### Searching crystals of space group P4/mmm for a crystal with a given Debye temperature

We calculate the Debye temperature of 11 crystals of space group P4/mmm one by one with r2SCAN in the unnamed plane-wave code until one reaches 620.8 K within 10.0 K.

The following table collects the volume per atom of the candidates from earlier calculations.

| candidate | volume per atom (Å³) |
|---|---|
| MgZnO2 | 9.5 |
| Hf2TaNbC4 | 11.8 |
| BaCaSn2O6 | 13.5 |
| HfTiC2 | 11.4 |
| ZrHfSiGe | 19.8 |
| LaYAl2O6 | 10.4 |
| TiTaAl2 | 16.3 |
| Ta3GaRu2 | 16.1 |
| Al2CuIr | 13.2 |
| NiRuSi4 | 13.9 |
| CuSnPF | 17.2 |

For crystals of space group P4/mmm, earlier results show that the Debye temperature mostly falls as the volume per atom rises, with a larger volume per atom giving a lower Debye temperature. This steers the search.

The first candidate is HfTiC2, and its Debye temperature comes out at 666.4 K. The result is too high, so we move to a crystal with a larger volume per atom: Hf2TaNbC4, with 11.8 Å³. It gives 614.2 K. With this result the crystal matches 620.8 K, and the search stops after two runs.